Here the pressure serves as the setting to be tuned. The goal is a change in volume per atom of -4.15 % for Cu (fcc), within 0.30 %, as calculated with r2SCAN in the unnamed code. The search is restricted to 4, 8, 12 and 16 GPa, since runs are possible at these settings alone.

The initial setting is 12 GPa. It gives -6.14 %. The value falls short of the target. A second setting, 4 GPa, is tried to see how the result responds. It gives -2.31 %. Following a straight line through the two latest results, the target should lie near 7.8 GPa. The run is made at 8 GPa and yields -4.34 %. The target was -4.15 %, and this result lies within the tolerance. The search therefore ends.

The complete set of runs is given below in the order of execution.

| pressure (GPa) | change in volume (%) |
|---|---|
| 12 | -6.14 |
| 4 | -2.31 |
| 8 | -4.34 |